### Finding the biaxial strain in the (100) plane that gives HfCoNiSi2 (I-4m2) a chosen in-plane stress

The task is to find the biaxial strain in the (100) plane at which the in-plane stress of HfCoNiSi2 (I-4m2) reaches 3.12 GPa, within 0.40 GPa. We answer this with PBEsol calculations in VASP 6.6.1. The available settings are -1.5, -0.75, +0.75 and +1.5 %. Calculations at any other setting cannot be requested.

The first run, at -1.5 %, gives -5.06 GPa. The current value is too low. Since more stretching needs more tensile stress, the next setting has to lie on the side that corrects this, which is +0.75 %. It gives 2.31 GPa. The result moved toward the target without reaching it, so the next run goes further, to +1.5 %, and gives 4.45 GPa. The workflow stops here and reports that no setting reaches the target. The target of 3.12 GPa lies between the results of the adjacent settings +0.75 % and +1.5 %, and neither is within the tolerance. Of the two, +0.75 % is closer, giving 2.31 GPa. A linear estimate between them suggests about +1.03 %.